The question addressed is at which biaxial strain in the (0001) plane the Fermi velocity of MnFe2 (CdI2 type) reaches 3.101 ×10⁵ m/s, within 0.007 ×10⁵ m/s. This is answered by PBE calculations in Quantum ESPRESSO. All calculations were performed on structures previously relaxed with LDA. Runs are possible at -4.5, -3, -1.5 and 0 % and at no other settings.

A first run was made at 0 %, giving 3.054 ×10⁵ m/s. The first run used an extreme setting and gave too low a value. The search can therefore proceed in one direction only, and −3 % is selected next. The result is 3.155 ×10⁵ m/s. A linear estimate from the last two runs places the target near −1.4 %. The closest available setting is −1.5 %, where 3.105 ×10⁵ m/s was obtained. As the target is reached within the tolerance, the search is stopped. Three runs were made in all.